For a set of 13 crystals that contain tungsten, the task is to find one with a transverse speed of sound of 3.7 km/s, within 0.1 km/s. Candidates are calculated one by one with SevenNet-0 in SevenNet.

Earlier calculations provide the mean nearest-neighbour distance of each candidate, as listed below.

```
candidate  structure  mean nearest-neighbour distance (Å)
WMo2N       P6_3/mmc                                2.314
CoW             R-3m                                2.609
WSiC2         Pmc2_1                                1.900
AlGaW2S8          Cm                                2.326
TaWMoN3           R3                                2.198
WO3           P4/nmm                                1.887
Ta2WCN2         P3m1                                2.214
TaW2Mo         F-43m                                2.780
ZrHfW2N4       P-3m1                                2.215
HfTi2WO8        C2/m                                2.003
WTeO6            R32                                1.931
TaNbW2         F-43m                                2.809
CdCuW2O8          P2                                1.919
```

Earlier results for crystals that contain tungsten show that those with a larger mean nearest-neighbour distance mostly have a lower transverse speed of sound. This was used to guide the choice of the next candidate.

1. HfTi2WO8 is calculated first, with a result of 2.9 km/s.
2. The result is below the target, so we choose a crystal with a smaller mean nearest-neighbour distance, namely WO3 (1.887 Å). It gives 3.7 km/s.

The result matches the target of 3.7 km/s within the tolerance, so this crystal is the one sought.